We calculate the volume per atom of Cs3KAg2Sb2 (Pm) with PET-MAD-S 1.6 in UPET at several values of the biaxial strain in the (001) plane until it equals 39.53 Å³ within 0.06 Å³. Runs are possible only at -3, -1.5, 0 and +1.5 %.

Start at 0 %, which gives 40.07 Å³. Stretching a crystal usually gives it more volume. With the value too high, the search moves to -3 %, which gives 39.40 Å³. Bracketed by -3 % and 0 %, the target is sought at -1.5 %, which gives 39.68 Å³. Neither -3 % nor -1.5 %, adjacent settings whose results straddle 39.53 Å³, is within the tolerance. The nearer result is that of -3 %, 39.40 Å³, and interpolating between the two gives roughly -2.3 %.